**Matching a target volume per atom in Ba2SnPbO6 (P4/mmm) by varying the biaxial strain in the (001) plane**

For Ba2SnPbO6 (P4/mmm), a volume per atom of 15.324 Å³ is wanted, within 0.070 Å³. The biaxial strain in the (001) plane that gives it is found from PBE calculations in VASP. Available settings: -3, -1.5, 0, +1.5 and +3 %. No other settings can be run.

A first run at 0 % gives 15.638 Å³.

−3 % is chosen next. The reason is that the current value is too high and stretching a crystal usually gives it more volume. The run at −3 % gives 14.973 Å³.

A straight line through the last two runs reaches the target at about −1.4 %. The nearest available setting is −1.5 %. It gives 15.297 Å³.

The tolerance is met, so no further runs are needed.

All runs described above are listed below in the order in which they were made.

```json
[
  {"strain (%)": 0, "volume per atom (Å³)": 15.638},
  {"strain (%)": -3, "volume per atom (Å³)": 14.973},
  {"strain (%)": -1.5, "volume per atom (Å³)": 15.297}
]
```